The biaxial strain in the (010) plane at which the volume per atom of La2SO6 (C2/c) reaches 14.107 Å³, within 0.010 Å³, was determined by calculations with CHGNet 0.3.0 in the chgnet package. No runs can be made at settings other than -0.8, 0, +0.8 and +1.6 %.

A value of 14.024 Å³ was obtained from the first run, at +0.8 %. It is known that stretching a crystal usually gives it more volume. With the current value too low, the search was therefore moved to +1.6 %, where 14.113 Å³ was found.

That meets the target: at +1.6 %, a value of 14.113 Å³ was obtained, after two runs in total. By interpolation between the runs, exactly 14.107 Å³ would be reached at about +1.546 %.